The aim here is to find the thickness of a film with (11-20) faces at which the mean nearest-neighbour distance of AlInSbAs (P3m1) comes to 2.504 Å, within 0.002 Å. Each step is an r2SCAN calculation run in the unnamed code. Since calculations could be done at 4.3, 8.6, 13 and 17.3 Å only, the question must be answered among these values.

The first run, at 17.3 Å, gives 2.548 Å. Too high at the outermost setting: the remaining candidates all lie on one side. Moving to 13 Å, we obtain 2.544 Å. Still short of the target, we push on to 8.6 Å, where the result is 2.537 Å. That was in the right direction but fell short, so the next run is at 4.3 Å, further along, which gives 2.505 Å. This lies within the tolerance, so 2.504 Å counts as reached after four runs in total.